The task is to find the biaxial strain in the (001) plane that brings the density of InHF2 (P4/mmm) to 3.91 g/cm³. A deviation of up to 0.02 g/cm³ is accepted. We use PBE in Quantum ESPRESSO 7.5. The available settings are -1.5, 0, +1.5 and +3 %. No others can be used.

The first run, at 0 %, gives 3.81 g/cm³. The current result is too low. Because stretching a crystal usually lowers its density, the search turned to −1.5 %, which gave 3.91 g/cm³. This is close enough to the target of 3.91 g/cm³. The search stops here.